**How I found the pressure for a chosen density in Fe2B (I4/mcm)**

To find the pressure that brings the density of Fe2B (I4/mcm) to 8.11 g/cm³ (within 0.02 g/cm³), I ran a series of PBEsol calculations in the unnamed plane-wave code. For this I'm restricted to runs at -2, -1, 0, 0.3, 0.7, 1.5, 3, 5, 7.5 and 10 GPa.

I started at 0 GPa and got 7.88 g/cm³. The result so far is too low, and pressure raises the density. That points to 5 GPa, and the run there gave 8.04 g/cm³.

A linear estimate from the last two runs gives roughly 7.19 GPa, so the next run was at 7.5 GPa, the closest I can do, with 8.12 g/cm³. That is within the tolerance, so I stopped there.